Among 11 crystals of space group R3m that contain carbon, we look for a maximum zone-centre phonon frequency without LO shift of 516.45 cm⁻¹, allowing 8.00 cm⁻¹. Candidates are calculated one after another with PET-OMAD-S in UPET 0.3.1. For all candidates, the mean atomic mass is known in advance:

```
candidate    mean atomic mass (u)
Nb3CN                          61
Si3Sn2C3                       45
NbSiGeC                        51
ZrHfC                          94
HfTi3CN3                       47
Ti3Nb2CN4                      40
SiSn2C5                        41
Zr2Ta3Si2C3                    82
Zr3HfC3N                       63
VWCN                           65
GePb5C4                       116
```

In earlier results for crystals of space group R3m that contain carbon, candidates with a higher mean atomic mass were mostly those with a lower maximum zone-centre phonon frequency without LO shift. This informs which one we try next.

We start with Ti3Nb2CN4, which gives 680.81 cm⁻¹. The result is above the target. Next is Zr3HfC3N, with a higher mean atomic mass of 63 u, giving 660.21 cm⁻¹. The value is above the target. The next candidate should have a higher mean atomic mass. ZrHfC has 94 u, and it gives 601.49 cm⁻¹. To bring the value down, the search moves to a higher mean atomic mass and takes GePb5C4 (116 u), which gives 520.76 cm⁻¹. With this result the crystal meets the target of 516.45 cm⁻¹, and we stop after four runs.